Among 10 crystals that contain tin, we want one whose shear modulus comes to 19.5 GPa, within 3.0 GPa. The calculations use MACE-MPA-0+D3(BJ) in MACE, one candidate at a time.

Earlier calculations give us the formation energy of every candidate, listed here:

<table>
<tr><th>candidate</th><th>structure</th><th>formation energy (eV/atom)</th></tr>
<tr><td>Ba2ZrSnO6</td><td>P4/mmm</td><td>−2.97</td></tr>
<tr><td>HfSn3S8</td><td>C2/m</td><td>−0.82</td></tr>
<tr><td>Si3SnO8</td><td>Immm</td><td>−2.54</td></tr>
<tr><td>Ce2SnO6</td><td>P-3m1</td><td>−2.99</td></tr>
<tr><td>ZrPdSn</td><td>half-Heusler</td><td>−0.78</td></tr>
<tr><td>GeSn3Se3S5</td><td>Pm</td><td>−0.42</td></tr>
<tr><td>Ca2TiSnO6</td><td>P4/mmm</td><td>−2.82</td></tr>
<tr><td>Hg2GeSnAsP3</td><td>P1</td><td>0.06</td></tr>
<tr><td>Na2ZnSnO4</td><td>P1</td><td>−1.85</td></tr>
<tr><td>Ce3SnO8</td><td>C2/m</td><td>−3.15</td></tr>
</table>

Here is a helpful pattern from earlier results: among crystals that contain tin, the shear modulus mostly falls as the formation energy rises. So we let the formation energy guide our choice. The first candidate is Ca2TiSnO6, which gives 96.9 GPa. Too high. So we look for a higher formation energy and choose GeSn3Se3S5, at −0.42 eV/atom. Its result is 20.8 GPa. That is the crystal we wanted. The search ends here.